### Selecting one of the crystals that contain niobium by its volume per atom

The search covers 12 crystals that contain niobium. The goal is a volume per atom of 11.8 Å³, within 0.2 Å³. Each candidate is calculated in turn with r2SCAN in VASP 6.6.1.

The mean atomic mass of each candidate is listed below. These values are already known.

```
candidate   structure  mean atomic mass (u)
TaNbSi3C5        P3m1                  41.8
HfNbAlC          P3m1                  77.6
HfNb2CN2        P-3m1                  67.4
NbMoSi2Ge2         Pm                  65.0
Nb4W3Mo            Pm                 127.4
NbW2Si4Ge2       C2/m                  79.8
TaNbP2           Pmm2                  84.0
Sr2TiNbO6        I4/m                  41.2
Nb6AlSb          Pm-3                  88.3
SrNbAl2O6         R32                  33.0
TiTaNbRu9        P4mm                 102.6
BaNaHfNbO6      F-43m                  52.8
```

The candidates are crystals that contain niobium. In earlier results for such crystals, a higher mean atomic mass mostly went with a larger volume per atom. This rule guides the search.

1. SrNbAl2O6 goes first and gives 10.2 Å³.
2. The value is too low. So the next pick is BaNaHfNbO6, whose mean atomic mass is higher, at 52.8 u. It gives 13.4 Å³.
3. Joining the last two results with a straight line gives a target mean atomic mass of about 42.9 u. Next is TaNbSi3C5, the closest left at 41.8 u. It gives 11.9 Å³.

Its value meets the target of 11.8 Å³. This is the crystal that was looked for.